This search looks for a formation energy of -0.55 eV/atom, within 0.10 eV/atom, among 14 crystals that contain niobium. Each candidate is calculated in turn with PBE in VASP. For each candidate, the volume per atom is known from previous calculations. These values are shown below.

```
candidate   structure  volume per atom (Å³)
Ta2Nb3C5         Amm2                 11.63
NbV2MoO8         Pmmm                 10.99
Nb3O7F           Cmmm                 12.31
Hf3Nb2N5         R-3m                 11.31
TaNbAsP            Cm                 16.79
NbGe2Sn          Pmm2                 25.19
Li2NbMn3O8       C2/m                 11.06
Nb3As3IBr2         Cm                 23.90
TiTaNb2Co8       P3m1                 12.56
NbW2CN2          P3m1                 10.66
Ta5NbHgSn        Pmm2                 18.74
TaNbSb2          Imm2                 21.41
Li2NbCr3O8       R-3m                 10.73
Ta3NbAl4       I4/mmm                 16.81
```

In earlier results for crystals that contain niobium, a larger volume per atom usually accompanies a higher formation energy. Candidates are chosen with this in mind.

TaNbAsP is calculated first. The result is -0.80 eV/atom. The value lies below the target, so we move to a larger volume per atom. Ta5NbHgSn has 18.74 Å³ and gives 0.11 eV/atom. Fitting a straight line to the last two results gives a volume per atom of about 17.33 Å³. Of the candidates left, Ta3NbAl4 lies closest with 16.81 Å³. The calculation returns -0.24 eV/atom. The search ends without a match. The results so far and the search rule place the wanted crystal at a volume per atom between 16.79 Å³ and 16.81 Å³. No untried candidate has a volume per atom in that range. The closest result was that of TaNbAsP, at -0.80 eV/atom.